Search over strain along [100] under uniaxial stress for a prescribed density of Ni3Sn4 (C2/m)

Using the unnamed code with PBEsol, we determined which strain along [100] under uniaxial stress brings the density of Ni3Sn4 (C2/m) to 8.975 g/cm³, allowing a deviation of 0.007 g/cm³. Runs are available at -3.6, -2.4, -1.2 and 0 % and at no other settings.

We began at 0 %, which yields 8.841 g/cm³. The current value is too low. As stretching a crystal usually lowers its density, the appropriate next setting is -1.2 %, and this yields 8.889 g/cm³. A linear estimate based on the last two points places the target near -3.4 %. We therefore ran at -3.6 %, the closest setting available, and obtained 8.974 g/cm³. This lies within the tolerance, and the search ends here.